The mean nearest-neighbour distance of FeF3 (ReO3 type) depends on the biaxial strain in the (001) plane. The setting at which it reaches 1.957 Å, within 0.001 Å, is located here by calculations with PBE+U in VASP. Calculations can be performed only at the following settings: -0.8, 0, +0.8 and +1.6 %.

Starting at 0 %, one obtains 1.944 Å.

The next run uses +1.6 % and gives 1.956 Å. This setting was chosen because the value so far was too low, and stretching a crystal usually moves its atoms apart.

The deviation from the target is within the tolerance, and the search ends here.